## Which of the films that contain nitrogen has the ionisation energy I want?

I had 10 films that contain nitrogen and wanted one with an ionisation energy of 5.09 eV, give or take 0.09 eV. Using PBEsol in Quantum ESPRESSO, I calculated the ionisation energy for one candidate after another. The structures themselves come from an earlier relaxation with PBE. Earlier calculations already give the band gap of each candidate, and I have collected them in the table below.

| candidate | crystal structure | film | band gap (eV) |
|---|---|---|---|
| Ge15P2N18(0001) | – | 8 Å, P at the surface | 0.94 |
| HfNF(100) | Pmn2_1 | 5.0 Å | 2.16 |
| Ge3N4(0001) | – | 8 Å, N at the surface | 0.68 |
| LaNO4(110) | I4_1/amd | 10.0 Å | 3.10 |
| AlNO4(100) | I-4 | 9.2 Å | 2.75 |
| Sr4BrN2F(11-20) | – | 8 Å, Br at the surface | 0.79 |
| ScInN2(11-20) | R-3m | 9.9 Å | 0.38 |
| GaAlN2(11-20) | P3m1 | 9.5 Å | 2.21 |
| YAl3N4(11-20) | P3m1 | 8.2 Å | 2.12 |
| SiGeN2O(010) | Cm | 9.0 Å | 1.73 |

Earlier results offer a useful hint for films that contain nitrogen. Those with a larger band gap mostly also have a higher ionisation energy, so I chose with that in mind.

I started with Sr4BrN2F(11-20), which gives 2.85 eV.

Falling short of the target, I turned to a crystal with a larger band gap, AlNO4(100) at 2.75 eV. It gives 7.35 eV.

By a straight line through the last two points, the target should lie at a band gap near 1.77 eV. I chose SiGeN2O(010) (1.73 eV) and got 6.61 eV.

The result is above the target, so I picked Ge15P2N18(0001), whose band gap is smaller at 0.94 eV. It gives 5.77 eV.

The window I ended up with runs from 0.79 eV to 0.94 eV. That is where the band gap of the crystal I wanted ought to fall, given the rule I followed and the numbers from four runs. But none of the candidates I had yet to try has a band gap inside it. The closest was Ge15P2N18(0001), at 5.77 eV.